### A search for a given minimum direct gap among crystals with the zinc-blende structure

Task: among 14 crystals with the zinc-blende structure, find one with a minimum direct gap of 2.6 eV, within 0.1 eV. Each candidate is calculated separately with PW91 in FLEUR. The crystal structures were relaxed beforehand with PBEsol, a different method from the one used for these values.

Below, the known mean atomic mass of each candidate is listed:

```
candidate  mean atomic mass (u)
BSb                        66.3
CdSe                       95.7
BN                         12.4
TiGe                       60.2
ZnO                        40.7
GaAs                       72.3
GaN                        41.9
HfC                        95.3
AlP                        29.0
CdTe                      120.0
ZnS                        48.7
AlSb                       74.4
BAs                        42.9
GaP                        50.3
```

In earlier results for crystals with the zinc-blende structure, crystals with a higher mean atomic mass mostly show a smaller minimum direct gap. That is the rule used here to select candidates. As a first candidate, HfC gives 0.3 eV. That is too low, so the next candidate should have a lower mean atomic mass: BSb, with 66.3 u. It gives 2.6 eV. The search among the candidates therefore ends with this crystal, whose result lies within the tolerance.